Solution: choosing the uniaxial strain along z that gives Au (fcc) its wanted volume per atom

The task is to find the uniaxial strain along z at which Au (fcc) has a volume per atom of 16.91 Å³, within 0.03 Å³. The runs use PBEsol in the unnamed plane-wave code. Runs can be done only at -2.5, -2, -1.5, -1, -0.5, 0, +0.5, +1, +1.5, +2, +2.5 and +3 %.

Run one is made at -1.5 % and gives 16.76 Å³.

The value so far is too low. Since stretching a crystal usually gives it more volume, the next setting is -0.5 %, which gives 16.93 Å³.

That result is close enough to the target of 16.91 Å³, and the search stops after two runs.

Exactly 16.91 Å³ would lie near -0.618 %, interpolated between the runs.